Search among crystals that contain sulfur for a target effective hole mass

This report covers a search among 8 crystals that contain sulfur for an effective hole mass of 0.250 mₑ within 0.010 mₑ. Each candidate is calculated separately with PBEsol+D3 in GPAW 26.7.0. The crystal structures were relaxed with PBE+D3(BJ) beforehand.

The candidates and their minimum direct gaps, as obtained in earlier calculations, are listed here.

```
candidate,minimum direct gap (eV)
Ga4Te2SeS (P3m1),0.5
Al2SeS (P-6m2),2.2
Al8Se5S3 (P3m1),2.1
GeS2 (P4_2/nmc),1.2
Ga3SeS2 (C2/m),1.1
GaS (P6_3/mmc),1.6
GaInS2 (R3m),0.8
In2SeS (P-3m1),0.4
```

The choice of candidates follows a trend seen earlier for crystals that contain sulfur. Where the minimum direct gap is larger, the effective hole mass is mostly larger as well.

1. The search begins with GeS2, for which the result is 1.163 mₑ.
2. The value exceeds the target. Next is In2SeS, which has a smaller minimum direct gap (0.4 eV). Result: 0.146 mₑ.
3. The last two results, joined by a straight line, point to a minimum direct gap of roughly 0.5 eV. Next: Ga4Te2SeS (0.5 eV), result 0.257 mₑ.

The search ends here with this crystal. Total: three runs.